At which biaxial strain in the (0001) plane does the density of LiNiO2 (R-3m) reach 4.44 g/cm³, within 0.01 g/cm³? We answer this with SevenNet-0 calculations in SevenNet. We can only run the calculation at the following settings: 0, +1.2, +2.4 and +3.6 %.

We start at 0 % and obtain 4.64 g/cm³. The current value is too high, and since stretching a crystal usually lowers its density, we choose +1.2 % for the next run. It yields 4.57 g/cm³. Drawing a straight line through the last two points, we expect the target at about +3.4 %. At +3.6 %, the nearest setting we can use, the result is 4.44 g/cm³. Since this lies within the tolerance, we stop here.